A wanted energy above the bulk among sheets that contain antimony

We calculate the energy above the bulk of 13 sheets that contain antimony one after another, with LDA in CP2K 2026.2, until one lands within 0.01 J/m² of 0.54 J/m². The layer spacing of each candidate is known from earlier calculations and appears below.

| candidate | form | layer spacing (Å) |
|---|---|---|
| MnBiSbTe4 | 2 layers | 13.37 |
| Bi2Sb2Te5S | 2 layers | 9.95 |
| BiSbTeSe2 | 3 layers | 9.44 |
| InSbTe3 | 2 layers | 9.78 |
| GaSb3Te2Se4 | 2 layers | 9.34 |
| Sb2As2Te3Se3 | 2 layers | 5.90 |
| Ge3Sb2O9 | 2 layers | 4.68 |
| GaSbTe3 | 3 layers | 9.75 |
| Bi5SbTe9 | 2 layers | 10.08 |
| GeSb2Te4 | 2 layers | 13.59 |
| Bi2Sb4Te3Se6 | 2 layers | 9.46 |
| Ge2Sb2Se5 | 2 layers | 15.66 |
| ScSbTeSe2 | 2 layers | 9.54 |

Earlier results for sheets that contain antimony show a trend: as the layer spacing grows, the energy above the bulk mostly falls. This trend steers the choice of the next candidate.

1. The candidate InSbTe3 goes first and gives 0.32 J/m².
2. The result stays under the target. The next candidate, Sb2As2Te3Se3, has a smaller layer spacing (5.90 Å) and gives 0.41 J/m².
3. The result falls short of the target. We move to a smaller layer spacing and pick Ge3Sb2O9 (4.68 Å), which gives 0.80 J/m².

No candidate is left to try in the range that matters. The rule guiding the search, together with the results so far, puts the layer spacing of the wanted crystal between 4.68 Å and 5.90 Å. The closest value so far is 0.41 J/m², for Sb2As2Te3Se3. The search ends here.